Using PBEsol in Quantum ESPRESSO, the density of Al2NiCuRu2 (P4mm) is calculated at several values of the pressure until it comes to 9.09 g/cm³, within 0.03 g/cm³. The available settings are 0, 5, 10 and 20 GPa. Runs at other values are not possible.

The first run, at 0 GPa, gives 8.40 g/cm³. So far the result is too low. From physics we know that pressure raises the density. Following that, the next run is at 5 GPa, which gives 8.59 g/cm³. The linear estimate from the last two runs is about 18.2 GPa. The nearest setting that can be used is 20 GPa. It gives 9.10 g/cm³. With this, the target 9.09 g/cm³ is met within the tolerance. The search is complete.